Goal: among 12 crystals of space group P3m1, find one with a net spin moment per atom of 0.84 μB (tolerance 0.03 μB). Each candidate is calculated separately in VASP at the LAK level. Geometries come from an earlier relaxation with PBE. Each candidate already has a calculated density of states near the Fermi level. These are:

| candidate | DOS within 0.2 eV of the Fermi level (states/eV per atom) |
|---|---|
| NiPt | 0.6 |
| Co3Rh2Ru | 0.9 |
| TiW3CN3 | 0.3 |
| VPbSbN | 0.4 |
| NiCu | 0.5 |
| CoNiCu | 0.7 |
| Co3Ir2Ru | 0.9 |
| Fe2CoNi | 0.7 |
| Co2CuAg | 0.6 |
| InCo2Cu | 0.8 |
| NiPd | 0.9 |
| NiCuRh | 0.5 |

Guide for the choice: in earlier results for crystals of space group P3m1, density of states near the Fermi level and net spin moment per atom mostly rise together. The first calculation, for NiCu, gives 0.34 μB. To bring the value up, CoNiCu is chosen (density of states near the Fermi level 0.7 states/eV per atom, higher). Result: 0.86 μB. Close enough to 0.84 μB, so this crystal is the answer. Stopped after two runs.